### Mo5SiB2 (I4/mcm): strain along [010] under uniaxial stress required for a given mean nearest-neighbour distance

The aim was to find the strain along [010] under uniaxial stress at which the mean nearest-neighbour distance of Mo5SiB2 (I4/mcm) reached 2.282 Å, within 0.001 Å. This was determined by calculations with PBEsol in GPAW. The runs were restricted to the following settings: -0.75, 0, +0.75 and +1.5 %.

The first run, at 0 %, gave 2.290 Å.

It was known that stretching a crystal usually moves its atoms apart. As the value was too high, -0.75 % was chosen next, and it gave 2.282 Å. The target of 2.282 Å was thereby met within the tolerance, and the search ended after two runs.